## Picking one crystal from crystals that contain platinum by its minimum direct gap

Among 8 crystals that contain platinum, one with a minimum direct gap of 1.636 eV, within 0.030 eV, is sought. Each candidate gets its own HSE06 calculation in VASP. These calculations use structures previously relaxed with rev-vdW-DF2. Candidates with their known mean atomic mass:

\begin{tabular}{lr}
\hline
candidate & mean atomic mass (u) \\
\hline
PtSn2SeS5 (P3m1) & 74.64 \\
HfPtS4 (P2/m) & 83.64 \\
PdPtSe2S2 (P2\_1) & 87.26 \\
Hf2PtSn2Se10 (P3m1) & 105.28 \\
HfPtSe4 (P2\_1/m) & 114.91 \\
Pt2Sn2SeS7 (P3m1) & 77.58 \\
ZrPtSe4 (P2\_1/m) & 100.36 \\
PtSn4S10 (P-3m1) & 66.03 \\
\hline
\end{tabular}

Guide for the choice: in earlier results for crystals that contain platinum, mean atomic mass and minimum direct gap mostly move in opposite directions, a higher mean atomic mass with a smaller minimum direct gap.

1. A first calculation for Pt2Sn2SeS7 gives 1.936 eV.
2. That is too high, so the next candidate should have a higher mean atomic mass: PdPtSe2S2, with 87.26 u, which gives 1.643 eV.

Close enough to 1.636 eV, so this crystal is the one looked for.